For MoSeS (P-6m2), the strain along [0001] under uniaxial stress giving a volume per atom of 18.38 Å³ within 0.02 Å³ is located with PBE+D3(BJ) calculations in VASP. Runs exist for -1, -0.5, 0, +0.5 and +1 % and for no other setting.

At 0 %, the first run yields 18.44 Å³. The result is too high. It is known that stretching a crystal usually gives it more volume, which points to -0.5 %. The run at -0.5 % gives 18.37 Å³. The target of 18.38 Å³ is thus met within tolerance, after two runs.